Finding a wanted band gap among crystals that contain tin

Among 9 crystals that contain tin, I wanted to find one with a band gap of 3.70 eV, allowing 0.10 eV. Rather than calculating all of them, I computed the band gap with PBEsol in SIESTA for one candidate after another. I did not relax the structures with the method used for the properties but beforehand, with r2SCAN.

The table below gives the mean atomic mass of every candidate, which was known before the search began.

```
candidate	mean atomic mass (u)
ZrHf2SnO8 (I-42m)	57.91
CdSnP2 (I-42d)	73.27
La2SnS2N2 (P-6m2)	69.81
CdSn2O3 (C2/m)	66.30
WSnO4 (I4_1md)	61.09
CuPdSn (I4/mmm)	96.23
Sr3Hf2SnO9 (P4/mmm)	58.84
CdSnBi2 (I-42d)	162.27
Si10GeSn (Cm)	39.35
```

To choose among the candidates, I rely on a trend seen in earlier results for crystals that contain tin: where the mean atomic mass is higher, the band gap is mostly smaller.

A first calculation, for CuPdSn, gives 0.00 eV. As the value is too low, I went on to ZrHf2SnO8, whose mean atomic mass of 57.91 u is lower. The calculation gives 3.69 eV. That matches the target of 3.70 eV, and the search among the crystals is complete.